At which thickness of a film with (001) faces does the mean nearest-neighbour distance of NbC (rock salt) reach 2.18 Å, to within 0.01 Å? Calculations with PBE in the unnamed plane-wave code are used to find out. Calculations can be run only at the following settings: 4.5, 9, 13.4 and 17.9 Å.

We begin at 17.9 Å, which gives 2.20 Å. With the first setting already at the limit of the range and its result too high, every remaining candidate lies on one side. Next in line is 13.4 Å, with a result of 2.18 Å. This is within the tolerance of the target, and the search is complete.